This search concerns CrMoCN (P-6m2): which pressure gives a density of 7.807 g/cm³, within 0.010 g/cm³? Each run is a PET-MAD-S 1.6 calculation in UPET. Only the settings 0, 2, 4 and 8 GPa are available, so the search is limited to these values.

We start at 0 GPa and get 7.786 g/cm³.
The current value is too low. From physics, pressure raises the density. That points us to 4 GPa, and the run gives 7.891 g/cm³.
Between 0 GPa and 4 GPa the value crosses the target, so we place the next run at 2 GPa. The result is 7.837 g/cm³.
No setting meets the tolerance. The target 7.807 g/cm³ falls between 0 GPa and 2 GPa, two neighbouring settings, and the closer of the two is 0 GPa at 7.786 g/cm³. Interpolating linearly between them gives about 0.8 GPa.